### Finding the biaxial strain in the (001) plane that gives ZrSn2S6 (C2/m) the wanted minimum direct gap

This section asks which biaxial strain in the (001) plane gives ZrSn2S6 (C2/m) a minimum direct gap of 2.230 eV, within 0.020 eV. Each run is an HSE06@PBE calculation in GPAW 26.7.0. We used crystal structures relaxed earlier with r2SCAN+D3(BJ). Runs can be carried out at -2.25, -1.5, -0.75 and 0 % but not in between or beyond these settings.

Our first run is at 0 % and gives 1.981 eV. Next came −1.5 %, which gave 2.229 eV. It was chosen because the first run, made at the outermost setting, had produced a value that was too low, leaving only the settings on one side. The result falls within the tolerance, which completes the search in two runs.